**Tuning the lattice parameter c of ZrO2 (P2_1/c) by share of Zr replaced by Ru**

The aim was to find the share of Zr replaced by Ru at which the lattice parameter c of ZrO2 (P2_1/c) reached 5.339 Å, within 0.001 Å. This was done with HSE06 calculations in the unnamed plane-wave code. Runs were possible at 0, 6.25, 12.5 and 25 % and at no intermediate or further settings.

A first run was made at 6.25 % and gave 5.334 Å.

Too low a value had been obtained, and with only one run the direction was unclear. At 0 %, the second run gave 5.322 Å.

The change had been in the wrong direction, so 12.5 %, on the opposite side, was tried next and gave 5.337 Å.

That step moved towards the target without reaching it, and a run further on, at 25 %, gave 5.339 Å.

This met the target within the tolerance, which concluded the search.

For reference, the runs were gathered in the following table in chronological order.

| share replaced (%) | c (Å) |
|---|---|
| 6.25 | 5.334 |
| 0 | 5.322 |
| 12.5 | 5.337 |
| 25 | 5.339 |